## Thickness of a film with (100) faces required for a target surface energy in ZnSiN2 (Pna2_1)

This memo describes a search for the thickness of a film with (100) faces at which ZnSiN2 (Pna2_1) has a surface energy of 1.847 J/m², within 0.001 J/m². Each run is a calculation with PET-OMat-S in UPET 0.3.1. Runs are possible at 5.3, 7.9, 10.6 and 13.2 Å and at no other setting.

At 7.9 Å, the first calculation gives 1.811 J/m². The value is too low, and a single run does not indicate the direction. A second run at 10.6 Å therefore follows, and it gives 1.847 J/m². The value falls within the tolerance of the target, which completes the search in two runs.